### Finding a wanted elastic constant C44 among crystals of space group P4/mmm

The aim is to find, among 9 crystals of space group P4/mmm, a crystal whose elastic constant C44 is 47.43 GPa within 5.00 GPa. We use MACE-MPA-0 in MACE 0.3.16 and calculate one candidate at a time.

The table below lists the volume per atom of each candidate, taken from earlier calculations.

```json
[
  {"candidate": "CaTiTeO2", "volume per atom (Å³)": 18.267},
  {"candidate": "Fe6NiPt", "volume per atom (Å³)": 12.460},
  {"candidate": "CoWSi2", "volume per atom (Å³)": 12.103},
  {"candidate": "Fe3Co4Ni5", "volume per atom (Å³)": 11.232},
  {"candidate": "Ba3ZnP2O", "volume per atom (Å³)": 31.125},
  {"candidate": "CsLuTi2O6", "volume per atom (Å³)": 12.295},
  {"candidate": "K2TaNbO6", "volume per atom (Å³)": 13.218},
  {"candidate": "Al5PtW2", "volume per atom (Å³)": 15.104},
  {"candidate": "InTlBi2", "volume per atom (Å³)": 31.085}
]
```

Earlier work on crystals of space group P4/mmm shows that their elastic constants C44 mostly fall as their volumes per atom grow, so the volume per atom of a candidate is a fair guide to its elastic constant C44. First we calculate CaTiTeO2 and obtain 3.67 GPa. Too low, so we pick a smaller volume per atom. For Fe3Co4Ni5, with 11.232 Å³, we get 119.32 GPa. A straight line through the last two points reaches the target at a volume per atom near 15.605 Å³. The best match left is Al5PtW2, with a volume per atom of 15.104 Å³, which gives 69.81 GPa. We did not find the crystal we were looking for. The results and the guiding rule narrow the volume per atom down to the range from 15.104 Å³ to 18.267 Å³, yet no untried candidate on our list sits inside it. Of everything computed, Al5PtW2's value of 69.81 GPa came closest.